Which of 13 films that contain carbon has an ionisation energy of 5.214 eV, within 0.080 eV? We calculate the ionisation energy for one candidate at a time with PBE in VASP 6.6.1.

From earlier calculations, we have the following values of mean nearest-neighbour distance for the candidates.

```json
[
  {"candidate": "In2TeC(11-20)", "crystal structure": "R3m", "film": "8.0 Å", "mean nearest-neighbour distance (Å)": 2.352},
  {"candidate": "SiPbC2(11-20)", "crystal structure": "P6_3mc", "film": "5.1 Å", "mean nearest-neighbour distance (Å)": 1.844},
  {"candidate": "Si2CN4(100)", "crystal structure": "Aea2", "film": "11.1 Å", "mean nearest-neighbour distance (Å)": 1.487},
  {"candidate": "Mg2Sn2TeSeC2(11-20)", "crystal structure": "–", "film": "8 Å, Se at the surface", "mean nearest-neighbour distance (Å)": 2.278},
  {"candidate": "SrCO3(110)", "crystal structure": "Pnma", "film": "8.4 Å", "mean nearest-neighbour distance (Å)": 1.524},
  {"candidate": "Si2SeC2O7(010)", "crystal structure": "–", "film": "8 Å, Se at the surface", "mean nearest-neighbour distance (Å)": 1.472},
  {"candidate": "In2CO(11-20)", "crystal structure": "P3m1", "film": "7.4 Å", "mean nearest-neighbour distance (Å)": 2.158},
  {"candidate": "Si3Pb2C5(100)", "crystal structure": "C2", "film": "15.0 Å", "mean nearest-neighbour distance (Å)": 1.932},
  {"candidate": "HfSiC2(10-10)", "crystal structure": "P6_3mc", "film": "8.8 Å", "mean nearest-neighbour distance (Å)": 1.945},
  {"candidate": "CaMgC4(010)", "crystal structure": "Cm", "film": "5.5 Å", "mean nearest-neighbour distance (Å)": 1.599},
  {"candidate": "CaBe2CS(11-20)", "crystal structure": "P3m1", "film": "6.9 Å", "mean nearest-neighbour distance (Å)": 1.916},
  {"candidate": "Al4C3(10-11)", "crystal structure": "R-3m", "film": "14.4 Å", "mean nearest-neighbour distance (Å)": 1.966},
  {"candidate": "LiBC(11-20)", "crystal structure": "P6_3/mmc", "film": "6.9 Å", "mean nearest-neighbour distance (Å)": 1.734}
]
```

For films that contain carbon, a larger mean nearest-neighbour distance has mostly gone along with a lower ionisation energy in earlier results. That trend guides which candidate to try.

1. Our first calculation, for CaMgC4(010), yields 5.874 eV.
2. Since the result is above the target, the next candidate should have a larger mean nearest-neighbour distance. We pick SiPbC2(11-20) (1.844 Å), which gives 4.469 eV.
3. A straight line through the last two results puts the target at a mean nearest-neighbour distance of about 1.714 Å. Of the remaining candidates, LiBC(11-20) (1.734 Å) comes closest, and it gives 4.483 eV.

The search ended without a match. Going by the results so far and the rule that guided the search, the wanted crystal should have a mean nearest-neighbour distance between 1.599 Å and 1.734 Å, but none of the untried candidates falls in that range. The closest result was that of CaMgC4(010), at 5.874 eV.